Searching among crystals of three elements for a target band gap

Which of 8 crystals of three elements has a band gap of 3.0 eV, within 0.1 eV? To answer this, the band gap was calculated one candidate at a time using PBEsol+D3(BJ) in GPAW 26.7.0. The crystal structures used here had already been relaxed with PBEsol before these calculations were carried out. Each candidate is listed below together with its mean atomic mass, which was known in advance.

| candidate | structure | mean atomic mass (u) |
|---|---|---|
| BaInBi | P6_3/mmc | 153.7 |
| CdCO3 | R-3c | 34.5 |
| ZnSnN2 | P-6m2 | 53.0 |
| GaCuTe2 | I-42d | 97.1 |
| Si3SnO8 | P2/m | 27.6 |
| ZnCdO2 | P3m1 | 52.4 |
| Bi2TeO2 | I4/mmm | 115.5 |
| Ga2AsP | P3m1 | 61.3 |

Since earlier results for crystals of three elements show that a higher mean atomic mass generally comes with a smaller band gap, this was used as a guide in the search.

I started with GaCuTe2, and its band gap comes out as 0.4 eV. The result is too low, which points to a lower mean atomic mass. The next candidate is therefore CdCO3, with a mean atomic mass of 34.5 u, and it gives 2.8 eV. The last two results give a straight line that reaches the target at a mean atomic mass of roughly 29.3 u, and Si3SnO8, whose mean atomic mass of 27.6 u is nearest among those left, gives 3.0 eV. This meets the target of 3.0 eV within the tolerance, so the search ends with this crystal after three runs.